Which of 11 crystals that contain oxygen had a bulk modulus of 265.17 GPa, within 6.00 GPa? To find out, we calculated the bulk modulus of one candidate at a time, using PET-OMAD-S in UPET 0.3.1.

Earlier calculations had given us the volume per atom for each candidate. The table below lists them.

| candidate | structure | volume per atom (Å³) |
|---|---|---|
| Zn2SeO | P-4m2 | 16.389 |
| SiGe2PbO8 | Cmm2 | 10.093 |
| Sr2CaV2O7 | Amm2 | 11.786 |
| NaLi2Rh3O6 | C2/m | 9.864 |
| Ca4As2O | I4/mmm | 22.092 |
| LuBO3 | R-3c | 11.592 |
| TiO2 | I4_1/amd | 11.295 |
| Li6CrSiO8 | Pm | 10.223 |
| Si3GeO8 | Immm | 8.244 |
| LaTaO4 | C2/c | 13.914 |
| ScAlO3 | R3c | 9.751 |

Among crystals that contain oxygen, a larger volume per atom had mostly gone together with a lower bulk modulus in earlier results. This pattern helped us decide which candidate to try. We began with Sr2CaV2O7 and obtained a bulk modulus of 160.62 GPa. Too low. We moved to a crystal with a smaller volume per atom and chose Si3GeO8, at 8.244 Å³. Its result was 267.88 GPa. Its result fell within the tolerance of the target, and we ended the search after two runs.